# Sn3N4 (I-43d): share of Sn replaced by Ge needed for a given volume per atom

For Sn3N4 (I-43d), the question is which share of Sn replaced by Ge gives a volume per atom of 12.65 Å³ within 0.10 Å³. Each run is a MACE-MPA-0 calculation in MACE. Calculations are available only at 0, 66.7, 83.3 and 100 %.

The search begins at 0 % with a result of 15.49 Å³.

Because the first run, at the end of the range, gave too high a value, all remaining candidates lie on one side. The next is 66.7 %, with a result of 12.91 Å³.

Right direction, not far enough: the next run is at 83.3 %, giving 12.41 Å³.

No available setting meets the target. The neighbouring settings 66.7 % and 83.3 % bracket 12.65 Å³, yet both results fall outside the tolerance. Setting 83.3 % comes closest with 12.41 Å³, and linear interpolation places the target near 75 %.